Calculations with PBEsol in Quantum ESPRESSO 7.5 are used to find the share of Pd replaced by Rh at which Pd (fcc) attains a Debye temperature of 511.79 K, to within 10.00 K. Calculations are available only at the settings 0, 25, 50, 75 and 100 %.

Starting at 50 %, the calculation returns 399.68 K. The value is below the target, but one result cannot show how the setting should change. A second run at 75 % gives 445.37 K.

The direction was correct but the change too small. A run further on, at 100 %, yields 515.82 K. With the result inside the tolerance, the search is complete after three runs.